### Finding the biaxial strain in the (100) plane that gives TiTaO4 (Cmmm) the wanted strain normal to the plane

Question: at which biaxial strain in the (100) plane does TiTaO4 (Cmmm) reach a strain normal to the plane of -0.521 %, to within 0.070 %? The answer comes from MACE-MPA-0 calculations run in MACE. The available runs cover -1.5, -0.75, +0.75 and +1.5 %, and nothing in between or beyond.

The first run, at +1.5 %, gives -0.675 %.

So far the result is too low. We know that a crystal that is stretched in a plane usually gets thinner across it, so the search moves to +0.75 %. That run gives -0.340 %. This search has no setting that works. The target of -0.521 % sits between the results for +0.75 % and +1.5 %, which are next to each other among the available settings, and neither is close enough. Of the two, +1.5 % comes nearest with -0.675 %. A linear interpolation gives about +1.16 % for the target.